The task: find the biaxial strain in the (0001) plane at which HfNbN2 (P-6m2) has a Fermi velocity of 4.461 ×10⁵ m/s, to within 0.010 ×10⁵ m/s. Each run is a TPSS calculation in VASP 6.6.1. All structures had first been relaxed with a separate method, PBE. Keep in mind that runs can be done at 0, +0.5, +1 and +1.5 % and nowhere in between.

The search begins at 0 %, which gives 4.547 ×10⁵ m/s.

The first result, taken at an end of the range, was too high. That leaves settings on one side only, so we go on with +0.5 %, which yields 4.467 ×10⁵ m/s. The result is within the tolerance, so no more runs are needed. The search took two runs.